The goal was to find, among 9 crystals of space group Pm-3m that contain nitrogen, a crystal with a net spin moment per atom of 1.814 μB, give or take 0.050 μB. Candidates were calculated one by one with WC in FLEUR MaX-R8.1. The calculations started from structures that had already been relaxed with PBEsol.

Previous calculations supplied the starting point, namely the density of states near the Fermi level of each candidate, listed here.

```
candidate  DOS within 0.2 eV of the Fermi level (states/eV per atom)
GaFe3N                                                         1.138
Co3InN                                                         0.638
Co3PbN                                                         0.953
Mn3GaN                                                         0.649
Fe4N                                                           1.319
V3InN4                                                         0.756
CdCo3N                                                         0.906
MnFe3N                                                         1.413
GaCo3N                                                         0.644
```

For crystals of space group Pm-3m that contain nitrogen, earlier results suggested that a higher density of states near the Fermi level usually meant a larger net spin moment per atom, so the search followed that lead.

The first candidate was GaCo3N, with a net spin moment per atom of 0.493 μB. That was too low, so the next candidate had a higher density of states near the Fermi level: Fe4N, with 1.319 states/eV per atom. It gave 1.775 μB. That was close enough to 1.814 μB, so this crystal was the one the search had been looking for. It took two runs.